For Zr2Al3Ga3 (I-4m2), we want a mean nearest-neighbour distance of 2.7918 Å (within 0.0050 Å) and ask which biaxial strain in the (001) plane gives it. Calculations with PBEsol in VASP were used to find out. Our choice was restricted to the settings we could actually run, which were -1.6, -0.8, 0, +0.8 and +1.6 %.

The first run, at 0 %, gives 2.8049 Å. Our current value is too high. From physics we expect that stretching a crystal usually moves its atoms apart. Following that, we chose -0.8 %, and it gave 2.7823 Å. We could not find a setting that hits 2.7918 Å within the tolerance. It sits between the results of the neighbouring settings -0.8 % and 0 %. Of these, -0.8 % comes closest with 2.7823 Å. Drawing a straight line between them suggests the target would be reached at about -0.46 %.